**Finding the pressure at which TlPbI2Br (Pmmm) reaches a target lattice parameter c**

Calculations with r2SCAN in VASP were used to determine the pressure at which TlPbI2Br (Pmmm) attains a lattice parameter c of 8.3559 Å, within 0.0060 Å. Within this study, runs can be made at 0, 0.5, 1, 1.5 and 2 GPa and at no other setting.

We started at 0 GPa, which gives 8.4837 Å.

At this stage the result was too high. It is known that pressure usually shortens the lattice parameters, so 0.5 GPa was chosen next, giving 8.4443 Å.

From a straight line through the two most recent points, the target lies at roughly 1.62 GPa. At 1.5 GPa, the closest setting available, we obtain 8.3847 Å.

The linear estimate from the last two runs is about 1.98 GPa. Choosing the nearest setting, 2 GPa, gives 8.3599 Å.

The result agrees with the target of 8.3559 Å within the tolerance, so the search stopped here.